### Searching crystals that contain phosphorus for a chosen bulk modulus

Among 12 crystals that contain phosphorus, we look for one with a bulk modulus of 75.0 GPa, to within 1.0 GPa. Each candidate is calculated in turn with r2SCAN, using VASP. The following table lists the volume per atom for each candidate, taken from earlier calculations.

| candidate | volume per atom (Å³) |
|---|---|
| Ga4PN3 (P-43m) | 13.406 |
| InCdPS (R3m) | 25.615 |
| Ga3AsP2 (Imm2) | 21.018 |
| Al4SbAsP2 (P-42m) | 23.135 |
| Y3TlP4 (Pm-3m) | 23.157 |
| Al3SbP2 (P3m1) | 23.250 |
| Ga3As2P (I-4m2) | 21.876 |
| CdP4 (P2_1/c) | 20.636 |
| In4SbAsP2 (P-42m) | 28.639 |
| Mg2Ge2SbAs2P (C2) | 25.456 |
| SrMg2P2 (P-3m1) | 23.173 |
| K4CdP2 (R-3m) | 36.109 |

For crystals that contain phosphorus, earlier results suggest that where the volume per atom is larger, the bulk modulus is mostly lower. That points us toward the next candidate.

First we calculate Mg2Ge2SbAs2P and obtain 58.2 GPa.

That is too low, so we turn to a crystal with a smaller volume per atom: Al4SbAsP2, whose volume per atom is 23.135 Å³. It gives 76.1 GPa.

From a linear estimate based on the last two results, the target lies at a volume per atom of about 23.278 Å³. The nearest remaining candidate, Al3SbP2 with 23.250 Å³, gives 75.2 GPa.

That matches the target of 75.0 GPa, so this crystal is the one sought.